Question: which of the 9 crystals that contain aluminium reaches a minimum direct gap of 2.45 eV, within 0.10 eV? It is answered by calculating one candidate at a time with HSE03 in the unnamed plane-wave code. The crystal structures were relaxed beforehand with another method, PBEsol. Known in advance is the mean atomic mass of every candidate:

```
candidate,mean atomic mass (u)
ScAlGaN3 (P3m1),30.6
ZnAl2O4 (spinel),26.2
Al2GaSb3 (P3m1),81.5
Al2CuAgS4 (I-4),44.2
Y4AlGaAs6 (P3m1),75.2
Sc4Al2GaInN8 (P2/m),33.1
AlGaIn2O6 (R3),42.2
AlGa4As5 (R3m),68.0
La2LuAlO6 (Pm),57.6
```

To choose the next candidate, use the trend seen earlier for crystals that contain aluminium: those with a higher mean atomic mass mostly have a smaller minimum direct gap.

1. Candidate one, La2LuAlO6, has a minimum direct gap of 4.65 eV.
2. Since the value is too high, the search moves to a higher mean atomic mass. The choice is Y4AlGaAs6 (75.2 u), which gives 1.03 eV.
3. A straight line through the last two results puts the target at a mean atomic mass of about 68.3 u. Of the crystals left, AlGa4As5 comes nearest (68.0 u) and gives 1.41 eV.

Final answer: not found. The search aimed at 2.45 eV and was guided by a rule which, with the results in hand, puts the required mean atomic mass between 57.6 u and 68.0 u. Every untried candidate lies outside this range. Over the three runs, the closest result was 1.41 eV, for AlGa4As5.